A sequence of runs with PBEsol in CP2K 2026.2 is carried out to identify the pressure at which the lattice parameter a of Si3GeC4 (R3m) equals 2.87 Å within 0.01 Å. The settings considered here are restricted to 0, 5, 10, 15 and 20 GPa.

At 5 GPa, a value of 2.92 Å is obtained. It is known that pressure usually shortens the lattice parameters. With the current value too high, the calculation was therefore repeated at 15 GPa, which yielded 2.87 Å. The search ends at 15 GPa, which gives 2.87 Å and satisfies the target, after two runs.